At which pressure does the density of CoAgGe2 (Pmn2_1) come to 8.648 g/cm³, within 0.010 g/cm³? This is found out here by a series of calculations with PBEsol, carried out in the unnamed plane-wave code. Runs are restricted to a fixed set of settings, namely 0, 1.5, 3 and 4.5 GPa.

A value of 8.743 g/cm³ is found in the first run, which is made at 3 GPa. So far the result is too high. It is known that pressure raises the density. Accordingly, 0 GPa is tried next, and 8.541 g/cm³ is obtained. A straight line through the last two runs reaches the target at about 1.6 GPa. The nearest setting available is 1.5 GPa, where 8.647 g/cm³ is obtained. This is within the tolerance, so the search is complete.